# Setting the volume per atom of Zr3Fe4Sb2 (P-62m) through control of pressure

At which pressure the volume per atom of Zr3Fe4Sb2 (P-62m) reaches 15.77 Å³, within 0.03 Å³, is determined below by a series of PBEsol calculations in VASP 6.6.1. The available runs are restricted to the settings 0, 1.5, 3, 4.5 and 6 GPa.

The search starts at 1.5 GPa, where the result is 16.19 Å³. As the current value is too high and pressure lowers the volume per atom, the search moves to 3 GPa. The result there is 16.04 Å³. A straight line through the last two runs reaches the target at about 5.7 GPa. The nearest available setting is 6 GPa, which gives 15.77 Å³. This lies within the tolerance, and the search is complete after three runs.